**Tuning the density of SiGe (Pmma) through the biaxial strain in the (100) plane**

The question was what biaxial strain in the (100) plane brings the density of SiGe (Pmma) to 4.07 g/cm³, give or take 0.01 g/cm³. I searched for the answer with PBEsol in GPAW 26.7.0. Runs are possible only at -3, -2, -1 and 0 %.

My first run, at 0 %, gave 3.90 g/cm³. The last result was too low, and since stretching a crystal usually lowers its density, -2 % was the sensible next setting. That run gave 4.02 g/cm³.

The last two runs, joined by a straight line, point to about -2.8 %. I went with -3 %, the closest I could do, which gave 4.07 g/cm³. Close enough to the target, so I stopped here.